We look for the strain along [010] under uniaxial stress at which the transverse strain of Ge3Cl8 (P2_1/c) reaches -0.290 %, within 0.030 %, using rev-vdW-DF2 in Quantum ESPRESSO. We can run at -1.6, -0.8, +0.8 and +1.6 % only.

Starting at -1.6 %, the calculation yields 0.365 %.

The value so far is too high. Since a crystal that is stretched in one direction usually shrinks across it, the next run uses -0.8 %, which gives 0.177 %.

That moved toward the target without reaching it. Further on, +0.8 % gives -0.194 %.

Going further in the same direction, +1.6 % returns -0.287 %.

Since this falls within the tolerance, no further run is needed.